Effect of pressure on the volume per atom of Be (hcp)

Sought here is the pressure at which Be (hcp) attains a volume per atom of 7.50 Å³, within 0.03 Å³, as calculated with PBE in the unnamed code. At present, runs can be set up at -2, -1, 0, 0.3, 0.7, 1.5, 3, 7.5 and 10 GPa only.

The search begins at 0 GPa, which gives 7.91 Å³. It is known that pressure lowers the volume per atom. As the current value is too high, the next setting is 0.3 GPa, and it gives 7.89 Å³.

From a linear estimate through the last two runs, the target lies at about 6.15 GPa. The closest setting, 7.5 GPa, gives 7.48 Å³. That is close enough to 7.50 Å³, so the search stops after three runs.